The task: find among 12 crystals that contain silver one whose maximum zone-centre phonon frequency without LO shift is 324.6 cm⁻¹, within 20.0 cm⁻¹. I worked through the candidates one at a time with PET-OMat-S in UPET.

Each candidate's mean atomic mass was available before the search:

```
candidate         mean atomic mass (u)
ZnInAgTe3 (Cm)                  111.81
Ag6WSiO8 (R3)                    61.70
Cu2AgN (P4/mmm)                  62.24
Al5CoAg2 (P-3m1)                 51.20
NiCuAgSn (Pmm2)                  87.20
NaAg3Cl4 (P-43m)                 61.05
Ga2AgS4 (I4/mmm)                 53.65
AlCu7Ag8 (P3m1)                  83.42
Ag2Mo (Immm)                    103.90
GaCoAgAu (P4mm)                 108.37
Zr2NiAg (P4/mmm)                 87.25
Al3Ag (P4/mmm)                   47.20
```

Earlier results offer a useful hint for crystals that contain silver. Those with a higher mean atomic mass mostly have a lower maximum zone-centre phonon frequency without LO shift, so I chose with that in mind.

The search opens with Zr2NiAg, whose maximum zone-centre phonon frequency without LO shift turns out to be 170.8 cm⁻¹. That is too low, so next comes a crystal with a lower mean atomic mass: Cu2AgN, with 62.24 u. It gives 666.2 cm⁻¹. A linear estimate points to a mean atomic mass of roughly 79.49 u. Among the remaining crystals, AlCu7Ag8 is closest at 83.42 u, and its result is 327.4 cm⁻¹. That meets the target of 324.6 cm⁻¹, so this crystal is the one.